# Finding the strain along [110] under uniaxial stress that gives Ba2ZrTiO6 (P4/mmm) the wanted mean nearest-neighbour distance

I want to know at which strain along [110] under uniaxial stress the mean nearest-neighbour distance of Ba2ZrTiO6 (P4/mmm) comes to 2.1912 Å, within 0.0007 Å. To find out, I run PET-OMat-S+D3(BJ) calculations in UPET. For this question, I am limited to -1.5, 0, +1.5 and +3 %.

The first run, at 0 %, gives 2.1865 Å. My result is too low at this point. Since stretching a crystal usually moves its atoms apart, the next setting should be +1.5 %. It gives 2.1913 Å. That meets the tolerance, and the search is complete. An interpolation between the runs suggests that exactly 2.1912 Å corresponds to about +1.47 %.